Which of 11 crystals of space group Pm-3n has a bulk modulus of 206 GPa, within 5 GPa? To find out, the bulk modulus is calculated with PBE in VASP for one candidate at a time. Values of the formation energy, known from earlier calculations, are available for all candidates and are gathered below.

\begin{tabular}{lr}
\hline
candidate & formation energy (eV/atom) \\
\hline
AgMo3 & 0.3901 \\
Ta3Sb & -0.0889 \\
Ta3Au & -0.0401 \\
Nb3Pt & -0.4180 \\
Nb3Si & -0.3762 \\
Nb3Au & -0.1122 \\
Nb3Sb & -0.2929 \\
LaPd3Se4 & -0.8614 \\
MgO & -2.5962 \\
Mo3Si & -0.3204 \\
TiMo3 & 0.0047 \\
\hline
\end{tabular}

Among crystals of space group Pm-3n, a higher formation energy has mostly gone together with a higher bulk modulus in earlier results, and the search makes use of this.

For Nb3Si, the first candidate, the calculation gives 182 GPa. This is too low, so a crystal with a higher formation energy comes next: TiMo3, with 0.0047 eV/atom. It gives 213 GPa. A linear estimate from the two latest results places the target near a formation energy of -0.0813 eV/atom. Among the remaining candidates, Ta3Sb (-0.0889 eV/atom) is closest, and its result is 188 GPa. Below the target as it is, this result calls for a crystal with a higher formation energy. The choice falls on Ta3Au, with -0.0401 eV/atom, which gives 203 GPa. With this result inside the tolerance, the search among the crystals stops here.